# Reaching a target maximum zone-centre phonon frequency without LO shift for Ga2TeSe (P-6m2) by varying the pressure

To find the pressure for which the maximum zone-centre phonon frequency without LO shift of Ga2TeSe (P-6m2) equals 299.8 cm⁻¹ within 3.0 cm⁻¹, we run a series of MACE-MPA-0+D3(BJ) calculations in MACE. We can run calculations at 0, 2, 4 and 8 GPa, and at no other settings.

The search begins at 0 GPa, with a result of 267.0 cm⁻¹. Next came 4 GPa, which gave 297.7 cm⁻¹. It was chosen because the first run, made at the outermost setting, had produced a value that was too low, leaving only the settings on one side. The result falls within the tolerance, which completes the search in two runs.